Among 9 crystals of space group P3m1, one with an effective hole mass of 0.18 mₑ, within 0.01 mₑ, was searched for by calculating candidates one by one with r2SCAN+D3(BJ) in the unnamed plane-wave code.

For each candidate, the table below lists the minimum direct gap from earlier calculations.

```
candidate   minimum direct gap (eV)
Zn4Te2SeS                       1.0
Ga3InSe4                        1.2
In4Te2SeS                       0.5
AlGa2As3                        1.4
Ga3InTe4                        0.9
In4TeSeS2                       0.6
Al4Se3S                         2.7
Ga3InS4                         1.8
ZrHf4Se8S2                      1.3
```

The choice of the next candidate was based on earlier results for crystals of space group P3m1, in which a larger minimum direct gap mostly accompanies a larger effective hole mass.

We began with ZrHf4Se8S2, whose effective hole mass comes out as 0.30 mₑ.

With the value above the target, we turned to In4TeSeS2, whose minimum direct gap is smaller at 0.6 eV, giving 0.36 mₑ.

Against the expected trend, In4TeSeS2 moved the result further from the target. Since the minimum direct gap does not account for everything, we continued. Being too high, the value calls for a smaller minimum direct gap. For In4Te2SeS, with 0.5 eV, the result is 0.18 mₑ.

Accordingly, this is the crystal being sought, found after three runs.